One at a time, 13 crystals of three elements are calculated with TPSS in VASP until one gives a Young's modulus of 240.32 GPa within 10.00 GPa. For each candidate, the volume per atom from earlier calculations is shown below.

```json
[
  {"candidate": "SnPbO3", "structure": "cubic perovskite", "volume per atom (Å³)": 13.64},
  {"candidate": "SiGeO4", "structure": "Cmmm", "volume per atom (Å³)": 8.80},
  {"candidate": "PbTiO3", "structure": "cubic perovskite", "volume per atom (Å³)": 12.23},
  {"candidate": "NaLiCl2", "structure": "P4/mmm", "volume per atom (Å³)": 20.19},
  {"candidate": "MgAgSn", "structure": "half-Heusler", "volume per atom (Å³)": 22.89},
  {"candidate": "KPbF3", "structure": "cubic perovskite", "volume per atom (Å³)": 22.47},
  {"candidate": "Al4SbAs3", "structure": "P-43m", "volume per atom (Å³)": 24.82},
  {"candidate": "TaFeSb", "structure": "half-Heusler", "volume per atom (Å³)": 17.23},
  {"candidate": "HfTeF2", "structure": "P4/mmm", "volume per atom (Å³)": 23.66},
  {"candidate": "LiRuN", "structure": "P6_3mc", "volume per atom (Å³)": 12.70},
  {"candidate": "TiSiO4", "structure": "Cmmm", "volume per atom (Å³)": 9.26},
  {"candidate": "HfPbO3", "structure": "cubic perovskite", "volume per atom (Å³)": 14.06},
  {"candidate": "PbZrO3", "structure": "cubic perovskite", "volume per atom (Å³)": 14.43}
]
```

Within crystals of three elements, previous results link a larger volume per atom mostly to a lower Young's modulus. The next candidate is chosen with this in mind. We begin with Al4SbAs3, obtaining 94.12 GPa. Since the value is too low, TaFeSb is tried next, having a smaller volume per atom of 17.23 Å³. It yields 242.63 GPa. This crystal is the one sought, and the search ends after two runs.